Using r2SCAN+rVV10 in the unnamed plane-wave code, we looked for the pressure at which the volume per atom of ThLi2N2 (P-3) comes to 12.25 Å³, allowing a deviation of 0.05 Å³. The available runs are restricted to 0, 3, 6 and 9 GPa, and intermediate settings were not computed.

A first calculation at 0 GPa yields 12.94 Å³.
It is known that pressure lowers the volume per atom. As the value so far is too high, the search turned to 6 GPa, where the result was 12.36 Å³.
That step went the right way but not far enough, so we moved further to 9 GPa, which gives 12.11 Å³.
The neighbouring settings 6 GPa and 9 GPa bracket the target of 12.25 Å³, but both results fall outside the tolerance, and the search stops without a match. The nearest result is 12.36 Å³ at 6 GPa. Joining the two results by a straight line gives about 7.3 GPa for the target.

For reference, the runs just described are summarised below in the order in which they were performed.

| pressure (GPa) | volume per atom (Å³) |
|---|---|
| 0 | 12.94 |
| 6 | 12.36 |
| 9 | 12.11 |